# Selecting from crystals that contain silicon by band gap

Among 11 crystals that contain silicon, one with a band gap of 1.1 eV is sought. The tolerance is 0.2 eV. Candidates are calculated one after another with revPBE+D3(BJ) in CP2K 2026.2. The structures used here come from an earlier relaxation with PBE.

The following table gives the mean atomic mass of each candidate, known beforehand.

```json
[
  {"candidate": "SnSiO4 (I4_1/amd)", "mean atomic mass (u)": 35.13},
  {"candidate": "Si3N4 (P6_3/m)", "mean atomic mass (u)": 20.04},
  {"candidate": "Si2GeSn3N8 (Pm)", "mean atomic mass (u)": 42.64},
  {"candidate": "SiO2 (C2)", "mean atomic mass (u)": 20.03},
  {"candidate": "Si3N4 (P31c)", "mean atomic mass (u)": 20.04},
  {"candidate": "SiSn (R3m)", "mean atomic mass (u)": 73.40},
  {"candidate": "Si2Ge5Sn3 (R3m)", "mean atomic mass (u)": 77.54},
  {"candidate": "Si2GeO6 (C222)", "mean atomic mass (u)": 24.98},
  {"candidate": "Si5SnC6 (P3m1)", "mean atomic mass (u)": 27.60},
  {"candidate": "SiGeCO6 (P2)", "mean atomic mass (u)": 23.19},
  {"candidate": "Si2GeC (R3m)", "mean atomic mass (u)": 35.20}
]
```

For crystals that contain silicon, earlier results link mean atomic mass and band gap. A higher value of one mostly comes with a lower value of the other. The choice of candidates follows this. The first candidate is SnSiO4. Its band gap comes out as 1.8 eV. This result is too high. A crystal with a higher mean atomic mass is therefore next. This is Si2GeSn3N8, with a mean atomic mass of 42.64 u. It gives 1.1 eV. This value is close enough to the target. No further crystal is checked.